Search over share of P replaced by As for a chosen effective hole mass of AlGa2P3 (Cc)

Calculations with PBEsol+D3 in GPAW are used to find the share of P replaced by As at which AlGa2P3 (Cc) has an effective hole mass of 0.194 mₑ, within 0.006 mₑ. The workflow accepts 16.7, 50, 83.3 and 100 % as settings and no others.

At 16.7 %, the first run yields 0.294 mₑ. With the first run at an end of the range and its value too high, only one direction is left to explore. The workflow continues with 83.3 %: 0.193 mₑ. This is within the tolerance of the target, and the search ends after two runs. By interpolation, the setting for exactly 0.194 mₑ is about 82.6 %.